# Searching over the biaxial strain in the (001) plane to reach a target mean nearest-neighbour distance for ZnGeN2 (Pna2_1)

We searched for the biaxial strain in the (001) plane at which ZnGeN2 (Pna2_1) had a mean nearest-neighbour distance of 1.9018 Å, allowing a deviation of 0.0020 Å. All runs used CHGNet 0.3.0+D3(BJ) in the chgnet package. We restricted ourselves to -2.4, -1.2, 0, +1.2 and +2.4 %, because no calculations could be carried out at any other setting.

We began with a run at 0 %, which gave 1.9068 Å.

At this point the value was too high. We knew that stretching a crystal usually moves its atoms apart, so we chose -1.2 % as the next setting, on the side that this pointed to. It gave 1.8982 Å. The search finished with no match. Between the neighbouring settings -1.2 % and 0 % the result passed through the target of 1.9018 Å, but neither run came within the tolerance. The closer of the two was -1.2 %, which gave 1.8982 Å. A straight line through both results reached the target at about -0.7 %.